## Finding the biaxial strain in the (0001) plane at which Ga6AsP2N3 (P3m1) reaches a target in-plane stress

At which biaxial strain in the (0001) plane does the in-plane stress of Ga6AsP2N3 (P3m1) reach 5.1 GPa, within 0.6 GPa? This section answers the question with r2SCAN calculations in VASP. Calculations are available only at -2.4, -1.2, +1.2 and +2.4 %.

The first run, at -1.2 %, gives -3.0 GPa.

So far the value is too low. It is known that more stretching needs more tensile stress. The next run accordingly used +1.2 % and obtained 2.6 GPa.

A straight line through the last two runs reaches the target at about +2.3 %. The nearest available setting is +2.4 %, which gives 5.0 GPa.

The value falls within the tolerance, which ends the search after three runs.

All runs described in this section are collected in the following table, in the order in which they were performed.

<table>
<tr><th>strain (%)</th><th>in-plane stress (GPa)</th></tr>
<tr><td>-1.2</td><td>-3.0</td></tr>
<tr><td>1.2</td><td>2.6</td></tr>
<tr><td>2.4</td><td>5.0</td></tr>
</table>